The question here is at which biaxial strain in the (001) plane the mean nearest-neighbour distance of Mn3Fe2Ni5 (P4/mmm) reaches 2.509 Å, within 0.001 Å. Calculations with PET-OMat-S in UPET are used to answer it. Within this work, runs are possible at -0.75, 0, +0.75 and +1.5 % and at no other settings.

First, −0.75 % is tried, giving 2.485 Å. It is known that stretching a crystal usually moves its atoms apart. With the present value too low, the next run therefore uses 0 %, which yields 2.493 Å. According to a linear estimate from the last two runs, the target lies near +1.50 %. The closest available setting, +1.5 %, gives 2.509 Å. With this value inside the tolerance, the search is complete after three runs.